# Locating a required formation energy among crystals of space group Fm-3m

Among 12 crystals of space group Fm-3m, a crystal with a formation energy of −2.197 eV/atom, within 0.100 eV/atom, is sought. Candidates are calculated one after another with SevenNet-0, using SevenNet 0.13.0.

The table below lists the mean nearest-neighbour distance of each candidate, as obtained in earlier calculations.

\begin{tabular}{lr}
\hline
candidate & mean nearest-neighbour distance (Å) \\
\hline
Tl2SeBr6 & 2.8365 \\
TiPb2BiO6 & 2.1846 \\
Cs2LiLaBr6 & 3.0585 \\
AlW3 & 2.7328 \\
BaCaSn2O6 & 2.2364 \\
Sc2TiAlO6 & 2.0004 \\
K2GaAuCl6 & 2.6904 \\
NaSbF6 & 1.9647 \\
NaLaTi2O6 & 2.1127 \\
YAg2AuCl6 & 2.8412 \\
HfFeIr6 & 2.7535 \\
Na3TlF6 & 2.3590 \\
\hline
\end{tabular}

Earlier results show a trend for crystals of space group Fm-3m: those with a larger mean nearest-neighbour distance mostly have a higher formation energy. Candidates are chosen with this in mind.

For K2GaAuCl6, the first candidate, the result is −1.257 eV/atom.

To bring the result down, a candidate with a smaller mean nearest-neighbour distance is needed. The next calculation is for Na3TlF6, with a mean nearest-neighbour distance of 2.3590 Å, and gives −2.258 eV/atom.

This satisfies the tolerance, so the crystal is the one sought. The search required two runs in total.